### Search among crystals that contain aluminium for a target minimum direct gap

The aim was to find, among 9 crystals that contain aluminium, one whose minimum direct gap is 2.28 eV to within 0.06 eV. I used AM05 in VASP 6.6.1 and calculated one candidate at a time.

Values of the mean nearest-neighbour distance from earlier calculations are available for all candidates. They are listed here.

```
candidate   structure  mean nearest-neighbour distance (Å)
Mg2AlCuSe4      I-42m                                2.453
NbAlPb2O6      P4/mmm                                2.084
ScAlN2          P-4m2                                1.968
SrZrAl2O6      P4/mmm                                1.979
Al2AsP          P-4m2                                2.402
BaZrAl2O6      P4/mmm                                1.996
CaZrAl2O6      P4/mmm                                1.967
AlN          P6_3/mmc                                1.906
YAlIn2O6           R3                                2.011
```

For crystals that contain aluminium, earlier results indicate that a larger mean nearest-neighbour distance mostly goes with a smaller value of minimum direct gap, and I chose the candidates with this in mind.

I started with AlN, which gives 3.42 eV.

Since the result is too high, the next candidate has a larger mean nearest-neighbour distance. I chose NbAlPb2O6 (2.084 Å), which gives 0.84 eV.

A straight line through the last two results puts the target at a mean nearest-neighbour distance of about 1.985 Å. Of the remaining candidates, SrZrAl2O6 comes closest (1.979 Å), and it gives 2.32 eV.

This crystal is the one I was looking for.